This study identifies, by calculation, the strain along [11-20] under uniaxial stress required for the density of MnBi2Te4 (R-3m) to equal 7.544 g/cm³ within 0.005 g/cm³. All runs use PET-OMat-S+D3(BJ) as implemented in UPET. The search is restricted to the discrete settings 0, +1.5, +3 and +4.5 %.

The search begins at 0 %, where the value is 7.610 g/cm³. The result to date is too high. It is established that stretching a crystal usually lowers its density, so the search continues with +1.5 %, for which a value of 7.578 g/cm³ is obtained. A linear estimate from the two latest runs gives approximately +3.1 %. Running at the nearest available setting, +3 %, yields 7.545 g/cm³. The target is reproduced within the tolerance, and the search terminates at this point.